**Selection of a crystal by longitudinal speed of sound from crystals that contain gallium**

Which of 9 crystals that contain gallium has a longitudinal speed of sound of 6.36 km/s, within 0.10 km/s? To answer this, PET-OMAD-S calculations in UPET were run for one candidate at a time.

The volume per atom of each candidate was known from earlier calculations and is listed below.

| candidate | volume per atom (Å³) |
|---|---|
| GaP (P4_2/mnm) | 21.18 |
| Ga3In2Sb5 (R3m) | 30.93 |
| ScGa5N6 (Cm) | 11.83 |
| AlGa3O6 (R3) | 9.42 |
| AlGaIn2Sb4 (P-42m) | 31.62 |
| Ga3BP4 (P-43m) | 17.63 |
| Al2Ga3InN6 (P3m1) | 11.73 |
| Ga4AsP3 (I-42m) | 20.71 |
| AlGa10SbP12 (P1) | 20.74 |

For crystals that contain gallium, earlier results indicated that the longitudinal speed of sound was mostly lower when the volume per atom was larger. Candidates were picked on that basis. Candidate 1, GaP, gave a longitudinal speed of sound of 5.51 km/s. Since the value fell short of the target, Ga3BP4 was chosen for its smaller volume per atom of 17.63 Å³. Its result was 6.42 km/s. This was the crystal sought, and the search for 6.36 km/s ended after two runs.